The task here is to find the share of Na replaced by Li at which the band gap of Na2CrO4 (Cmcm) comes to 4.66 eV, within 0.02 eV. We answer it by calculation with PBE0 in VASP 6.6.1. The geometry of each crystal comes from an earlier relaxation with PBEsol, which is a different method from the one used here. Only a discrete set of settings can be examined here, namely 0, 25, 50, 75 and 100 %.

At 0 %, the starting point, the result is 4.96 eV.

A value that is too high at the very edge of the range leaves only one side to search. Of the settings on that side, 25 % comes next. It gives 4.90 eV.

Continuing in the same direction to 50 %, since the last step fell short, we find 4.83 eV.

This is closer, but not yet close enough. Going further in the same direction, to 75 %, we obtain 4.67 eV.

This is close enough to the target, and no further run is needed.

The table below lists every run described above, in the order in which it was made.

```
share replaced (%)  band gap (eV)
0                            4.96
25                           4.90
50                           4.83
75                           4.67
```